# Search over thickness of a film with (10-10) faces for a target mean nearest-neighbour distance in AlAs (wurtzite)

The question was at which thickness of a film with (10-10) faces the mean nearest-neighbour distance of AlAs (wurtzite) reaches 2.4071 Å, within 0.0020 Å. We answered it with LDA calculations in the unnamed plane-wave code. Calculations could be set up at 3.5, 6.9, 10.4 and 13.9 Å and at no other settings.

Starting at 3.5 Å, we obtained 2.3765 Å.

After the first run at the end of the range gave too low a value, the only settings left were on one side of it. We ran 6.9 Å next. The result was 2.3854 Å.

The change was in the right direction and not large enough, so the next run went further, to 10.4 Å, giving 2.3998 Å.

The direction was right, but the step fell short. We went further, to 13.9 Å, and got 2.4083 Å.

The run at 13.9 Å gave 2.4083 Å, which met the target of 2.4071 Å. The search took four runs.

The runs described above are collected in the following table, in the order they were made.

| thickness (Å) | mean nearest-neighbour distance (Å) |
|---|---|
| 3.5 | 2.3765 |
| 6.9 | 2.3854 |
| 10.4 | 2.3998 |
| 13.9 | 2.4083 |